Sought: the strain along the line at right angles to a shortest lattice vector under uniaxial stress that gives ZrPtSn2Se4S4 (single layer) a band gap of 0.545 eV ± 0.006 eV. Method: PBEsol. Program: the unnamed code. Calculations are available only at 0, +0.75, +1.5 and +3 %.

Run 1: 0 %, result 0.590 eV.

Run 1 was placed at a boundary setting and returned a value above the target. All remaining candidates lie on one side of it. The next run, at +0.75 %, returned 0.576 eV.

A straight line through the last two runs reaches the target at about +2.41 %. The nearest available setting is +3 %, which gives 0.460 eV.

The straight line through the previous two results meets the target at roughly +1.35 %, so the next run is at +1.5 %, the closest setting available. It gives 0.544 eV.

This meets the target within the tolerance. No further runs were made.